## Finding the pressure that gives GeSb2S4 (R3m) a chosen lattice parameter c

At what pressure does the lattice parameter c of GeSb2S4 (R3m) come to 36.72 Å, within 0.10 Å? I answered this with rVV10 calculations in the unnamed code. Because the available runs cover just 0, 1.5, 3 and 6 GPa, the question can only be answered to the resolution of these settings.

Starting at 6 GPa gives a value of 35.94 Å. It is known that pressure usually shortens the lattice parameters. As the result up to this point was too low, this pointed towards 1.5 GPa, which gave 37.33 Å. A straight line through the last two runs reaches the target at about 3.5 GPa. The nearest available setting is 3 GPa, which gives 36.75 Å. This is within the tolerance, so the search ended here.